Target: a change in volume per atom of 2.66 % ± 0.10 %, among 15 indium-doped crystals. Each change in volume per atom is calculated individually with r2SCAN+SOC in the unnamed plane-wave code. Earlier calculations give the following values of distance to the site's neighbours for the candidates.

| candidate | crystal structure | defect | mean distance to neighbours (Å) |
|---|---|---|---|
| BN | wurtzite | In-doped, cell of 72 atoms | 1.921 |
| Ba3Al3Ga2 | P6_3/mmc | In-doped, cell of 32 atoms | 2.855 |
| TiSnPb2O6 | P4mm | In-doped, cell of 40 atoms | 2.192 |
| Cu3Au | Cu3Au type | In-doped, cell of 32 atoms | 2.669 |
| Pd5SnP | P4/mmm | In-doped, cell of 28 atoms | 2.851 |
| CdP2 | Pna2_1 | In-doped, cell of 24 atoms | 2.610 |
| ZnGeO3 | R3c | In-doped, cell of 40 atoms | 2.117 |
| BeAg2SiS4 | I-4 | In-doped, cell of 40 atoms | 2.443 |
| ZnCu2GeSe4 | I-42m | In-doped, cell of 32 atoms | 2.621 |
| Li4Ag2PbBi | R3m | In-doped, cell of 32 atoms | 2.955 |
| Cu2ZnSnSe4 | I-42m | In-doped, cell of 40 atoms | 2.613 |
| Cu2HgGeS4 | Pmn2_1 | In-doped, cell of 32 atoms | 2.456 |
| HfTiSiC | Pm | In-doped, cell of 32 atoms | 2.715 |
| ZnCdSn2As4 | I-4 | In-doped, cell of 40 atoms | 2.654 |
| Ti3WSi8 | Amm2 | In-doped, cell of 36 atoms | 2.636 |

Among indium-doped crystals, a larger distance to the site's neighbours has mostly gone with a smaller change in volume per atom in earlier results. The search uses this to pick candidates.

For In-doped Cu2ZnSnSe4, the first candidate, the calculated change in volume per atom is 3.12 %.

Since the value is too high, we choose In-doped HfTiSiC, whose distance to the site's neighbours is larger at 2.715 Å. The result is 2.07 %.

A straight line through the two latest results suggests a distance to the site's neighbours of about 2.658 Å. The next run is for In-doped ZnCdSn2As4, at 2.654 Å, and gives 1.96 %.

The result for In-doped ZnCdSn2As4 moved away from the target, against the rule of thumb, so the distance to the site's neighbours is not all that counts. Since the value is too low, we choose In-doped ZnCu2GeSe4, whose distance to the site's neighbours is smaller at 2.621 Å. The result is 2.59 %.

This is the crystal the search was looking for.